**Searching among crystals of space group Pm for a given longitudinal speed of sound**

The target is a longitudinal speed of sound of 7.69 km/s, within 0.20 km/s, among 10 crystals of space group Pm. Each candidate is calculated separately with PBE in the unnamed code.

The table lists the volume per atom of each candidate from earlier calculations.

```
candidate    volume per atom (Å³)
AlIn3N4                    14.550
Ge3SnTe2SeS                26.950
KNaH2S2                    21.726
Si5GeN8                    10.960
AlGaSbAs                   26.737
In6SbAs5                   30.706
V3Bi3N8                    16.777
AlGa2SbAs2                 25.661
Sb4Te4SeS                  32.980
Ge3SnTe2Se2                27.263
```

For crystals of space group Pm, earlier results link a larger volume per atom to lower values of longitudinal speed of sound in most cases, which guides the choice of candidate.

The search starts with V3Bi3N8: 3.42 km/s.

Too low. Moving to a smaller volume per atom, the next candidate is Si5GeN8 (10.960 Å³), which yields 10.27 km/s.

The last two results, joined by a straight line, suggest a volume per atom of about 13.151 Å³. Among the rest, AlIn3N4 (14.550 Å³) is nearest. It gives 6.03 km/s.

The results so far and the rule that guided the search place the wanted volume per atom between 10.960 Å³ and 14.550 Å³, but no untried candidate falls in that range. The closest result, after three runs, was that of AlIn3N4, at 6.03 km/s.